## Which pressure brings ZnNiCu2 (P4/mmm) to the wanted density

I searched for the pressure at which the density of ZnNiCu2 (P4/mmm) is 9.241 g/cm³, give or take 0.020 g/cm³, using PET-OMAD-S in UPET 0.3.1. The setup allows runs at 0, 1.5, 3, 4.5 and 6 GPa, but not at any other setting.

Starting at 3 GPa, the calculation gave 9.313 g/cm³.

With the current value too high, and given that pressure raises the density, the sensible next step was 0 GPa. It produced 9.145 g/cm³.

From a linear estimate through the last two runs, the target should be at about 1.7 GPa. At 1.5 GPa, the nearest available setting, the result was 9.231 g/cm³.

With that, the target of 9.241 g/cm³ is met within the tolerance, and the search is done.